# Locating a chosen elastic constant C44 among crystals with the spinel structure that contain oxygen

Calculations with PBEsol, carried out in VASP for one candidate after another, are used to find which of 11 crystals with the spinel structure that contain oxygen has an elastic constant C44 of 63 GPa within 5 GPa.

Values of the formation energy, known from earlier calculations, are available for all candidates and are gathered below.

| candidate | formation energy (eV/atom) |
|---|---|
| Rb2MoO4 | -2.1053 |
| Sc2ZnO4 | -3.0015 |
| MgAl2O4 | -3.0957 |
| MgIn2O4 | -1.9739 |
| HfZn2O4 | -2.2395 |
| CdAl2O4 | -2.5406 |
| ZnGa2O4 | -1.8879 |
| ZnAl2O4 | -2.7373 |
| Ag2WO4 | -1.2136 |
| MgGa2O4 | -2.2482 |
| Li2MoO4 | -2.2176 |

Previous results for crystals with the spinel structure that contain oxygen indicate that a higher formation energy mostly comes with a lower elastic constant C44. Candidates are chosen with this in mind. A first calculation, for ZnAl2O4, yields an elastic constant C44 of 138 GPa. The result lies above the target. The next candidate therefore has a higher formation energy, namely ZnGa2O4 at -1.8879 eV/atom, and gives 111 GPa. With the last value too high, Ag2WO4 is taken next, as its formation energy (-1.2136 eV/atom) is higher. The calculation yields 10 GPa. In this case the search yields no crystal that meets the requirement. According to the calculations and the rule that directed the choice of candidates, the formation energy sought lies between -1.8879 eV/atom and -1.2136 eV/atom. None of the untried crystals has a value there. The closest of the results, 111 GPa, was obtained for ZnGa2O4 in the course of three runs.